For Y2O3 (Ia-3), which pressure brings the density to 5.03 g/cm³, within 0.02 g/cm³? Each trial is a SevenNet-0 calculation in SevenNet 0.13.0. The available settings are 0, 4, 8 and 12 GPa. There are no runs at any other setting.

First run, at 12 GPa: 5.27 g/cm³.

Current value: too high. The physics says that pressure raises the density, so the next setting is 4 GPa, and it yields 5.03 g/cm³. That is close enough to 5.03 g/cm³, within the tolerance, so the search ends after two runs.